## Search among crystals that contain indium for a given formation energy

Among 10 crystals that contain indium, one with a formation energy of −2.413 eV/atom, within 0.090 eV/atom, is sought. Each candidate gets its own PBEsol calculation in the unnamed code. From earlier calculations, mean nearest-neighbour distance for each candidate is as follows.

```json
[
  {"candidate": "Al3InAs2P2", "structure": "C2", "mean nearest-neighbour distance (Å)": 2.412},
  {"candidate": "KIn2TlC2", "structure": "P-6m2", "mean nearest-neighbour distance (Å)": 2.549},
  {"candidate": "InCuTe2", "structure": "R-3m", "mean nearest-neighbour distance (Å)": 2.817},
  {"candidate": "GaIn3As4", "structure": "Amm2", "mean nearest-neighbour distance (Å)": 2.547},
  {"candidate": "In8CoCuPd2", "structure": "I4/mmm", "mean nearest-neighbour distance (Å)": 2.671},
  {"candidate": "Ba10Al10InBi", "structure": "Pmm2", "mean nearest-neighbour distance (Å)": 3.146},
  {"candidate": "Ba2VInO6", "structure": "P4/mmm", "mean nearest-neighbour distance (Å)": 2.124},
  {"candidate": "In2SiF6", "structure": "Fm-3m", "mean nearest-neighbour distance (Å)": 1.994},
  {"candidate": "In3Ni2Au", "structure": "Cmmm", "mean nearest-neighbour distance (Å)": 2.648},
  {"candidate": "InS", "structure": "Pnnm", "mean nearest-neighbour distance (Å)": 2.517}
]
```

For crystals that contain indium, earlier calculations found a higher formation energy mostly where the mean nearest-neighbour distance is larger. The next candidate is picked on that basis.

Starting with InCuTe2: −0.119 eV/atom. That is too high, so the next candidate should have a smaller mean nearest-neighbour distance: Ba2VInO6, with 2.124 Å, which gives −2.435 eV/atom. Found after two runs: this crystal is within the tolerance of the target value.